**Finding the strain along [110] under uniaxial stress at which Hf4CN2 (I-4m2) reaches a given density**

We want to find the strain along [110] under uniaxial stress that brings the density of Hf4CN2 (I-4m2) to 13.23 g/cm³, with a tolerance of 0.01 g/cm³, using r2SCAN calculations in the unnamed plane-wave code. We are restricted to the settings -2.25, -1.5, -0.75 and 0 %, and no other runs can be performed.

At 0 %, the starting point, the result is 13.19 g/cm³. So far the value is too low. Since stretching a crystal usually lowers its density, the next setting should lie on the side that corrects this, and we therefore try -1.5 %, which gives 13.27 g/cm³. A straight line through the last two runs reaches the target at about -0.75 %. The nearest available setting is -0.75 %, and it gives 13.23 g/cm³. This is within the tolerance of the target, so the search ends here.